This search goes through 11 crystals that contain zinc to find one with an elastic constant C13 of 97.30 GPa, within 2.00 GPa. The elastic constant C13 is calculated for one candidate at a time, using LDA in CP2K 2026.2. Earlier calculations give the formation energy for each candidate:

| candidate | formation energy (eV/atom) |
|---|---|
| ZnSiN2 (P3m1) | −0.83 |
| ZnHgSe2 (P6_3mc) | −0.41 |
| ZnSnSb2 (I-42d) | −0.03 |
| Zn3Cd2Se2S3 (R3m) | −0.71 |
| ZnGeN2 (P-6m2) | 0.41 |
| ZnPbSe2 (R-3m) | −0.43 |
| Zn2TeSe (I-42d) | −0.54 |
| ZnPbAsP (P3m1) | 0.00 |
| Zn2GaAgS4 (I-42m) | −0.77 |
| ZnGa2SiAs4 (I-42m) | −0.25 |
| HgZnTe2 (P6_3mc) | −0.26 |

Among crystals that contain zinc, a higher formation energy has mostly gone together with a lower elastic constant C13 in earlier results, which helps guide the choice here.

Starting with HgZnTe2, we get 32.57 GPa. That is too low. The next candidate, ZnSiN2, has a lower formation energy (−0.83 eV/atom) and gives 98.06 GPa. This crystal meets the target of 97.30 GPa within the tolerance, and the search ends.